Target minimum direct gap of Ga3AsP2 (P-4m2): search over strain along [100] under uniaxial stress

Which strain along [100] under uniaxial stress gives Ga3AsP2 (P-4m2) a minimum direct gap of 1.16 eV, within 0.02 eV? This is determined with PBEsol in VASP. Runs are possible only at the following settings: 0, +0.75, +1.5 and +2.25 %.

First run at 0 %: 1.26 eV. Because the first run, at the end of the range, already came out too high, the search moves to the remaining side and continues with +1.5 %: 1.13 eV.

The target lies between the results at 0 % and +1.5 %, so +0.75 % is next. It gives 1.21 eV. Between the neighbouring settings +0.75 % and +1.5 % the result passes 1.16 eV without either coming within the tolerance. The nearest result is 1.13 eV, for +1.5 %. A straight line between the two gives the target at about +1.22 %.